### Share of P replaced by As required for a given lattice parameter a of Al2Ga2P3N (Pm)

Calculations with PET-MAD-S 1.6 in UPET 0.3.1 are used to find the share of P replaced by As that brings the lattice parameter a of Al2Ga2P3N (Pm) to 6.5131 Å within 0.0100 Å. Calculations are available only at the following settings: 0, 33.3, 66.7 and 100 %.

At 100 %, the initial run gives 6.5785 Å. The opening run was placed at the end of the range and returned a value above the target. This leaves candidate settings on one side only. The run at 33.3 % follows and yields 6.4436 Å. From a straight line through the previous two points, the target should be reached at roughly 68 %. The next run, at 66.7 %, gives 6.5185 Å. This is within the tolerance of the target, and the search ends.